**Screening crystals of the CdI2 type for a target maximum zone-centre phonon frequency without LO shift**

The question here is which of 9 crystals of the CdI2 type has a maximum zone-centre phonon frequency without LO shift of 263.7 cm⁻¹, to within 10.0 cm⁻¹. I calculated the maximum zone-centre phonon frequency without LO shift of the candidates one after another with optB88-vdW, using CP2K.

The mean atomic mass of each candidate is already known and is listed in the table below.

| candidate | mean atomic mass (u) |
|---|---|
| WMo2 | 125 |
| SnSe2 | 92 |
| PtS2 | 86 |
| SiO2 | 20 |
| SiSe2 | 62 |
| SiS2 | 31 |
| LiAu2 | 134 |
| PtSe2 | 118 |
| HfS2 | 81 |

The choice of candidates was guided by earlier results for crystals of the CdI2 type, in which a higher mean atomic mass was mostly accompanied by a lower maximum zone-centre phonon frequency without LO shift. The search opened with SiSe2, which yielded 450.5 cm⁻¹. This is too high, so I turned to a crystal with a higher mean atomic mass: SnSe2, whose mean atomic mass is 92 u. It gave 226.0 cm⁻¹. Drawing a straight line through the two most recent points, I expect the target at a mean atomic mass of roughly 87 u. I therefore calculated PtS2, whose mean atomic mass of 86 u is the closest left, and obtained 329.9 cm⁻¹. The search did not yield a crystal with the target value of 263.7 cm⁻¹. From the trend in my results and the rule I followed, the mean atomic mass of such a crystal should lie between 86 u and 92 u, but no candidate that I have not yet computed falls there. The closest was SnSe2, with 226.0 cm⁻¹.